### Selection of a crystal by volume per atom from crystals of space group P4/mmm

We sought, among 16 crystals of space group P4/mmm, a crystal with a volume per atom of 68.09 Å³ to within 2.00 Å³. Candidates were calculated one after another with PBE using the unnamed plane-wave code. The known values of the mean atomic mass for the candidates are given in the following table.

| candidate | mean atomic mass (u) |
|---|---|
| KCl | 37 |
| Cd3I | 116 |
| Sc2GaS | 48 |
| InSb5 | 121 |
| RbHg | 143 |
| Cd2SeO | 80 |
| Sr2CuSO2 | 50 |
| AlB2Sb3 | 69 |
| BeSb | 65 |
| PtC3 | 58 |
| BeS4 | 27 |
| Ti5SiN6 | 29 |
| Ba2SnC6 | 52 |
| Mo2Ge | 88 |
| Mg2BeSeO2 | 28 |
| Al6W | 49 |

For crystals of space group P4/mmm, earlier results indicate that the volume per atom is mostly larger where the mean atomic mass is higher. The search made use of this relation.

The calculation for Al6W, taken first, gives 16.96 Å³. To raise the result, we selected a crystal with a higher mean atomic mass: RbHg, at 143 u. Its calculation yields 67.97 Å³. The result lies within the tolerance, and this crystal is therefore the one sought.